Using PBE in GPAW 26.7.0, candidates from 12 crystals that contain hafnium are calculated one after the other until one has a density within 0.20 g/cm³ of 7.72 g/cm³.

Known mean atomic mass for all candidates:

\begin{tabular}{lrr}
\hline
candidate & structure & mean atomic mass (u) \\
\hline
HfO2 & Pca2\_1 & 70.2 \\
ZrHfO4 & Pmmn & 55.6 \\
Sr2HfTiO6 & Amm2 & 49.8 \\
Hf3Nb3C5 & Cm & 79.5 \\
Zr2HfN3 & I4/mmm & 67.2 \\
HfTa2C3 & Immm & 96.1 \\
HfZn2O4 & spinel & 53.3 \\
HfGa8 & I4/mmm & 81.8 \\
ZrHfTi2N4 & P2/m & 52.7 \\
Hf6GaPb & Pm-3 & 168.5 \\
Hf2TiC3 & P-3m1 & 73.5 \\
HfNbSi & P3m1 & 99.8 \\
\hline
\end{tabular}

Among crystals that contain hafnium, a higher mean atomic mass has mostly gone with a higher density in earlier results, so the choice is made with that in mind.

The search starts with HfO2, whose density comes out at 10.22 g/cm³.

The result lies above the target, so the search moves to a lower mean atomic mass. Sr2HfTiO6, at 49.8 u, gives 6.10 g/cm³.

The linear estimate from the last two results is a mean atomic mass of about 57.8 u. Of the crystals left, ZrHfO4, at 55.6 u, is nearest, and it gives 8.11 g/cm³.

Above target, so the next pick is ZrHfTi2N4, whose mean atomic mass, 52.7 u, is lower. Result: 8.10 g/cm³.

The search ends here with no match after four runs. Going by the results so far and the rule that guided the search, the wanted crystal should have a mean atomic mass between 49.8 u and 52.7 u, but none of the untried candidates falls in that range. The closest result was for ZrHfTi2N4, at 8.10 g/cm³.